Which strain along [11-20] under uniaxial stress gives Sb2Te3 (R-3m) a volume per atom of 31.893 Å³, within 0.020 Å³, is the question here, and calculations with PBE+D3(BJ) in VASP 6.6.1 settle it. Only the settings 0, +1.5, +3 and +4.5 % enter the calculations, so the answer must come from among them.

The first run, at 0 %, gives 31.450 Å³. The value so far is too low. Since stretching a crystal usually gives it more volume, the search moves to +3 %, which gives 31.749 Å³. The linear estimate from the last two runs points to about +4.4 %. We run the nearest available setting, +4.5 %, and obtain 31.881 Å³. This is within the tolerance of the target value, so the search ends.

The following table collects each run in turn, from first to last.

| strain (%) | volume per atom (Å³) |
|---|---|
| 0 | 31.450 |
| 3 | 31.749 |
| 4.5 | 31.881 |